Using rigid-ion Morse in LAMMPS 22 Jul 2025, we will search for the strain along [100] under uniaxial stress at which the volume per atom of ZrTi3O8 (Cm) comes to 12.335 Å³, allowing a deviation of 0.010 Å³. You cannot pick any value you like here. Runs are possible at 0, +1, +2 and +3 %, and at no other settings.

As a first run, we take +2 %. This gives 12.302 Å³. So far the value is too low. Since stretching a crystal usually gives it more volume, the next setting should lie on the side this points to, so we try +3 %. It gives 12.355 Å³. The search ends without a match. The target of 12.335 Å³ lies between the results for +2 % and +3 %, which are neighbouring settings, but neither result is within the tolerance. The closer one is +3 %, with 12.355 Å³. A straight line between the two results reaches the target at about +2.6 %.